Using r2SCAN in VASP, the volume per atom is calculated for one candidate after another, in order to find which of 13 crystals that contain barium reaches 23.4 Å³ within 1.0 Å³.

Already known for all candidates is the mean atomic mass, listed in the table below.

| candidate | structure | mean atomic mass (u) |
|---|---|---|
| BaSrGe6 | Fm-3m | 83 |
| BaLaAlO4 | I4mm | 52 |
| BaMg3Nb2Al2O12 | I4mm | 32 |
| BaSrTaAlO6 | F-43m | 53 |
| Ba3Zr2S7 | I4/mmm | 68 |
| Ba2LaNbO6 | Fm-3m | 60 |
| Ba3Nb2O8 | R-3m | 56 |
| Ba2CdGe2O7 | P-42_1m | 54 |
| Ba2LaRuO6 | R-3 | 61 |
| BaSrSn | half-Heusler | 115 |
| Ba3CaTa2O9 | P6_3/mmc | 64 |
| BaIBr | half-Heusler | 115 |
| Ba3Nb2SnO9 | P-3m1 | 57 |

Among crystals that contain barium, a higher mean atomic mass has in earlier results mostly gone with a larger volume per atom, and the search is guided accordingly.

The first crystal calculated is BaSrTaAlO6, with a result of 12.3 Å³.

The value is too low. Taking BaSrGe6 next, whose mean atomic mass is 83 u and thus higher, gives 23.5 Å³.

This crystal therefore satisfies the condition, and the search ends after two runs.